At which biaxial strain in the (010) plane does the in-plane stress of SnSiO4 (Cmmm) reach −11.163 GPa, within 1.000 GPa? We answer this with rigid-ion Morse calculations in LAMMPS 22 Jul 2025. We pick the answer from -1.5, -0.75, +0.75 and +1.5 %, because those are the only settings we can run.

The first run, at −0.75 %, gives −5.376 GPa. The current value is too high. Physics tells us that more stretching needs more tensile stress. On that basis we pick −1.5 % next and get −11.154 GPa. This meets the target of −11.163 GPa within the tolerance, which ends the search after two runs.